For GaAlAs2 (P-4m2), the goal is a lattice thermal conductivity at 300 K of 36.92 W/(m K) within 0.05 W/(m K), and PBEsol calculations in VASP are used to find the pressure that achieves it. Only the settings 0, 1, 2 and 3 GPa were available for the calculations, and any answer must be drawn from them.

Starting at 2 GPa, the calculation returns 37.21 W/(m K).

This is too high, and a single run does not show which way to go, so a second run is made at 1 GPa. It gives 36.89 W/(m K).

The value is therefore acceptable, and the search concludes after two runs in total.